**The biaxial strain in the (11-20) plane required for a chosen volume per atom in Al2NiCu5 (R-3m)**

In this exercise, the biaxial strain in the (11-20) plane is varied until the volume per atom of Al2NiCu5 (R-3m) equals 11.375 Å³ within 0.020 Å³. The values are calculated with PBEsol using VASP. The search is restricted to the settings at which runs can be performed, namely -3, -2, -1 and 0 %.

At 0 %, the initial run gives 11.829 Å³. As the value found so far is too high and stretching a crystal usually gives it more volume, the search continues with -1 %. The result at this setting is 11.674 Å³. From a linear estimate based on the last two runs, the target should be reached at about -2.9 %. The run at -3 %, the nearest possible setting, gives 11.363 Å³. This agrees with the target within the tolerance, and the search concludes.

All of the runs described so far are summarised below in the order of their execution.

```
strain (%),volume per atom (Å³)
0,11.829
-1,11.674
-3,11.363
```